**A search over crystals of space group C222 that contain oxygen for a set lattice parameter a**

Which crystal has a lattice parameter a of 6.035 Å, within 0.040 Å? There are 12 crystals of space group C222 that contain oxygen to choose from. We calculate the lattice parameter a for one at a time, with SevenNet-l3i5 in SevenNet 0.13.0. For every candidate we already know the mean atomic mass. The table gives it.

<table>
<tr><th>candidate</th><th>mean atomic mass (u)</th></tr>
<tr><td>Ti2GeO6</td><td>29.4</td></tr>
<tr><td>Hf2GeO6</td><td>58.4</td></tr>
<tr><td>TiSn2O6</td><td>42.4</td></tr>
<tr><td>Si2CO6</td><td>18.2</td></tr>
<tr><td>ZrTi2NbO8</td><td>34.0</td></tr>
<tr><td>TiSi2O6</td><td>22.2</td></tr>
<tr><td>SnC2O6</td><td>26.5</td></tr>
<tr><td>Zr2HfTiO8</td><td>44.7</td></tr>
<tr><td>Ge2CO6</td><td>28.1</td></tr>
<tr><td>Sn2CO6</td><td>38.4</td></tr>
<tr><td>Hf3TiO8</td><td>59.3</td></tr>
<tr><td>ZrHfNb2O8</td><td>48.6</td></tr>
</table>

To choose, we look at earlier results for crystals of space group C222 that contain oxygen. There, a larger lattice parameter a mostly goes with a higher mean atomic mass.

The first candidate is Zr2HfTiO8. Its lattice parameter a comes out as 5.622 Å.

Too low. We move to a higher mean atomic mass and choose Hf2GeO6 (58.4 u). This gives 6.054 Å.

So this is the crystal we wanted. The search took two runs.